Target: a change in volume per atom of -0.92 % ± 0.20 %, sought among 9 point defects in crystals that contain aluminium. Each candidate is a separate MS2 calculation in VASP.

Earlier calculations give the following values of distance to the site's neighbours for the candidates:

| candidate | crystal structure | defect | mean distance to neighbours (Å) |
|---|---|---|---|
| ZrAlCu | Imma | 25% Hf | 3.03 |
| Ti2AlC | P6_3/mmc | 25% Sn | 3.00 |
| Al4Ni3Cu | R-3m | 25% Ga | 2.65 |
| ZrAlNi | P-62m | 11.1% Ga | 2.82 |
| YAl3N4 | Cm | 12.5% C | 2.00 |
| SrAl2Si2 | P-3m1 | Cd-doped, cell of 30 atoms | 2.66 |
| ScAlN2 | Cm | 16.7% Sr | 2.43 |
| Al3Ir | P6_3/mmc | 16.7% Ga | 2.75 |
| AlGa3In2N6 | P3m1 | 16.7% Ge | 2.47 |

Earlier results for point defects in crystals that contain aluminium show that those with a larger distance to the site's neighbours mostly have a smaller change in volume per atom, and this guided the choice of candidates.

First candidate: Ti2AlC with 25% Sn, 1.72 %. Too high. Moving to a larger distance to the site's neighbours, the search takes ZrAlCu with 25% Hf, at 3.03 Å, which returns -0.79 %. The result lies within the tolerance, which makes this the crystal being looked for.